This report tracks a search among 14 crystals of space group Fm-3m for an elastic constant C11 of 238 GPa within 9 GPa, using PBE in VASP, one candidate per run. For each candidate, the volume per atom from earlier calculations is listed below.

| candidate | volume per atom (Å³) |
|---|---|
| Cs2PbCl6 | 35.267 |
| Ba2LaNbO6 | 16.671 |
| ZrNiF6 | 16.443 |
| K2SiF6 | 15.658 |
| AlFe3 | 11.815 |
| BaTi2PbO6 | 12.814 |
| Cs2NaYF6 | 19.400 |
| Li6CdCl8 | 19.070 |
| Rb2TeBr6 | 37.930 |
| Li3Ag | 16.742 |
| Na6CdCl8 | 24.645 |
| Li6MnCl8 | 18.532 |
| Cs2WCl6 | 32.579 |
| Rb2CaZnBr6 | 33.600 |

Among crystals of space group Fm-3m, a larger volume per atom has mostly gone with a lower elastic constant C11 in earlier results, and the choice follows this.

The first candidate is Rb2TeBr6, with an elastic constant C11 of 14 GPa.

The result is below the target, so the next candidate has a smaller volume per atom. Ba2LaNbO6, at 16.671 Å³, gives 237 GPa.

With the target, 238 GPa, met, this is the crystal sought. The search ends after two runs.